Looking through crystals of three elements for a given effective electron mass

Which of these 14 crystals of three elements has an effective electron mass of 0.78 mₑ, within 0.03 mₑ? We find out by running WC in FLEUR on one candidate at a time. The structures we start from come out of an earlier relaxation with PBEsol, not with the method used here. From earlier calculations we already have the band gap of each candidate, and we put them in a table.

| candidate | band gap (eV) |
|---|---|
| LiYS2 (R-3m) | 1.73 |
| SrPbSe2 (R-3m) | 1.36 |
| CaTa2O6 (P-31m) | 4.20 |
| Na3Li2F5 (R-3m) | 6.87 |
| Ca2AsCl (R-3m) | 1.23 |
| MgZnSe2 (R-3m) | 0.31 |
| Li4NCl (R-3m) | 1.70 |
| YGaN2 (R3m) | 1.07 |
| LuScO3 (P3m1) | 3.53 |
| Cs2BrCl (R-3m) | 4.62 |
| Al3As2P (P3m1) | 1.25 |
| BaPb3Se4 (Pm-3m) | 0.44 |
| MgZn2O3 (P3m1) | 1.20 |
| ScInN2 (P3m1) | 1.43 |

Earlier results for crystals of three elements show that those with a larger band gap mostly have a larger effective electron mass. We use that to pick which candidate to try.

We start with Li4NCl, and its effective electron mass comes out at 0.42 mₑ. That is too low, so we pick a crystal with a larger band gap: CaTa2O6, at 4.20 eV, which gives 1.32 mₑ. Too high. We move to a smaller band gap and take LiYS2, whose band gap is 1.73 eV. It gives 0.43 mₑ. Too low. We move to a larger band gap and take LuScO3, whose band gap is 3.53 eV. It gives 0.98 mₑ. Look at what the four runs give us. Together with the search rule, they say the crystal we want has a band gap between 1.73 eV and 3.53 eV, with 0.78 mₑ as the aim. No candidate we have not tried yet lands in that range, so the search stops here. The nearest value belongs to LuScO3, at 0.98 mₑ.